## Finding the pressure that gives AgInTe2 (I-42d) a set change in volume per atom

Goal: a change in volume per atom of -2.464 % ± 0.300 % for AgInTe2 (I-42d), by varying the pressure. Calculations: MACE-MPA-0, MACE. Runs can be made at 1, 2, 3 and 4 GPa only.

The run at 4 GPa comes out at -8.384 %. Since the first run, at an end setting, already gave a value that is too low, only one side is left. Next: 3 GPa, giving -6.687 %.

A straight line through the last two runs reaches the target near 0.5 GPa. The nearest available setting, 1 GPa, gives -2.562 %. This lies within the tolerance. Done after three runs.

The runs are listed below in the order in which they were made.

| pressure (GPa) | change in volume (%) |
|---|---|
| 4 | -8.384 |
| 3 | -6.687 |
| 1 | -2.562 |